There are 14 films that contain tellurium to choose from, and the aim is an ionisation energy of 5.72 eV, within 0.05 eV. Each candidate's ionisation energy is computed separately at the r2SCAN level in VASP.

From earlier work, the band gap is available for each of the candidates, and is collected in the following table.

| candidate | crystal structure | film | band gap (eV) |
|---|---|---|---|
| TlAgTe(010) | Pnma | 9.7 Å | 1.2 |
| ScCuTe2(11-20) | P3m1 | 6.4 Å | 0.7 |
| HfTe2(001) | Fd-3m | 5.6 Å | 0.8 |
| Hg3TeS2(11-20) | P3m1 | 4.4 Å | 1.5 |
| SnPb2Te2Se(11-20) | P-3m1 | 8.9 Å | 1.0 |
| B2Te5(100) | I4/m | 11.5 Å | 0.8 |
| Sn3Te2Se(11-20) | P-3m1 | 8.7 Å | 0.8 |
| MgZn2Te3(100) | Imm2 | 10.9 Å | 2.4 |
| GeSn2Te2Se(11-20) | P3m1 | 6.4 Å | 0.7 |
| Cd2TeSe(010) | Pmn2_1 | 8.9 Å | 1.7 |
| MgTe(10-10) | wurtzite | 11.9 Å | 3.1 |
| GeSnSb2Te5(010) | Cm | 6.2 Å | 1.0 |
| Mg3Zn2CdTe6(10-10) | P31m | 20.1 Å | 2.2 |
| ZnHgTeS(11-20) | P3m1 | 4.3 Å | 2.4 |

Earlier results for films that contain tellurium show that those with a larger band gap mostly have a higher ionisation energy, and this guides the choice of candidate. The first candidate is ScCuTe2(11-20), whose ionisation energy comes out at 5.03 eV. The value lies below the target, and Cd2TeSe(010), whose band gap of 1.7 eV is larger, is tried next. The result is 5.73 eV. The result agrees with the target of 5.72 eV to within the tolerance, so this crystal is the one required.